A worked search: band gap across crystals that contain magnesium

We have 10 crystals that contain magnesium and want one whose band gap is 1.6 eV, give or take 0.1 eV. The band gap is calculated with SIESTA 5.4.2 at the optB88-vdW level, one crystal at a time. Before these calculations, the crystal structures were relaxed with a different method, PBEsol.

The following table gives the mean atomic mass of each candidate. These values are already known.

| candidate | structure | mean atomic mass (u) |
|---|---|---|
| MgTiO3 | R-3 | 24 |
| ScAlMgO4 | R3m | 23 |
| Mg2AlIn3O8 | R-3m | 39 |
| MgCu2 | cubic Laves | 50 |
| MgCd2SeS2 | P3m1 | 65 |
| MgSnO3 | R-3 | 38 |
| MgZnPI | P3m1 | 62 |
| Mg3TeSeS | P3m1 | 52 |
| MgZnHg3Te5 | Imm2 | 133 |
| MgAlIn3CdO8 | R3m | 45 |

For crystals that contain magnesium, earlier results suggest that the band gap is mostly smaller where the mean atomic mass is higher. This is our guide in choosing the next candidate.

1. The first candidate is ScAlMgO4. Its band gap comes out as 4.5 eV.
2. The result is above the target, so the next candidate should have a higher mean atomic mass. We choose MgCd2SeS2, with 65 u, and get 1.2 eV.
3. A linear estimate from the last two results suggests a mean atomic mass of about 60 u. Among those left, MgZnPI is nearest at 62 u. Its result is 0.9 eV.
4. With MgZnPI, we have moved away from the target despite the rule of thumb. The mean atomic mass alone does not decide the result, and we carry on searching. We are below the target, so we go to MgAlIn3CdO8, whose mean atomic mass is lower at 45 u. This gives 1.7 eV.

That falls within the tolerance, so the search among the crystals is complete.